# Screening crystals of space group P-3m1 for a specified minimum direct gap

Calculations with WC in Quantum ESPRESSO 7.5 are used to find, among 11 crystals of space group P-3m1, one whose minimum direct gap equals 0.66 eV within 0.10 eV. One candidate is calculated at a time. All calculations start from structures previously relaxed with r2SCAN.

Listed below is the mean atomic mass of each candidate, which is known beforehand.

<table>
<tr><th>candidate</th><th>mean atomic mass (u)</th></tr>
<tr><td>W2MoO9</td><td>50.6</td></tr>
<tr><td>Pb3Te2Se</td><td>159.3</td></tr>
<tr><td>Sr3HfTi2O9</td><td>45.4</td></tr>
<tr><td>SrCd2P2</td><td>74.9</td></tr>
<tr><td>YBiO3</td><td>69.2</td></tr>
<tr><td>Ca3HfTi2O9</td><td>35.9</td></tr>
<tr><td>La2YAl3O9</td><td>39.4</td></tr>
<tr><td>LaScAl2O6</td><td>33.4</td></tr>
<tr><td>KAlMo2O8</td><td>32.2</td></tr>
<tr><td>AlGaAg2O4</td><td>47.1</td></tr>
<tr><td>Ba3HfTi2O9</td><td>55.3</td></tr>
</table>

The choice of candidate is guided by earlier results for crystals of space group P-3m1: where the mean atomic mass is higher, the minimum direct gap is mostly smaller.

Calculated first, KAlMo2O8 has a minimum direct gap of 3.94 eV.

The value is above the target. Next comes a crystal with a higher mean atomic mass: SrCd2P2, at 74.9 u. Its result is 0.60 eV.

With this result the target of 0.66 eV is met within the tolerance, and this crystal is therefore the answer.